### Search over biaxial strain in the (100) plane for the target minimum direct gap of ZrTi3O8 (C222)

For ZrTi3O8 (C222), we vary the biaxial strain in the (100) plane and calculate the minimum direct gap with PBEsol in Quantum ESPRESSO until it meets 2.32 eV, within 0.01 eV. For this question, the workflow performs runs at -2.4, -1.2, 0, +1.2 and +2.4 % and at no intermediate setting.

The search begins at 0 %, with a result of 2.26 eV. To find the direction after a result below the target, we run at +2.4 % and obtain 2.32 eV. This value falls within the tolerance, and the search concludes.